Using LDA in CP2K, the formation energy is calculated for one candidate after another, in order to find which of 10 crystals that contain cadmium reaches -0.55 eV/atom within 0.05 eV/atom.

Earlier calculations provide the mean nearest-neighbour distance for every candidate, as shown below.

```
candidate     structure  mean nearest-neighbour distance (Å)
MgZn2CdO4            C2                                1.964
CdHgSeS             R3m                                2.542
GaCd2AgSe2S2       Fmm2                                2.399
Cd2TeSe             R3m                                2.660
CaCdC2O6            R-3                                1.489
CdSnO3             C2/m                                2.025
CdZnS2              R3m                                2.352
ZnCd3Se4             Pm                                2.519
Zn2Cd5S7            R3m                                2.418
ZnCd3Te4           P3m1                                2.725
```

Since earlier results for crystals that contain cadmium show that a larger mean nearest-neighbour distance mostly accompanies a higher formation energy, this relation serves as a guide in choosing among the candidates.

1. For CaCdC2O6, the first candidate, the calculation gives -2.03 eV/atom.
2. Since the value is too low, a candidate with a larger mean nearest-neighbour distance is chosen, namely GaCd2AgSe2S2 (2.399 Å). The calculation gives -0.55 eV/atom.

The search is thus complete: this crystal meets the requirement within the tolerance.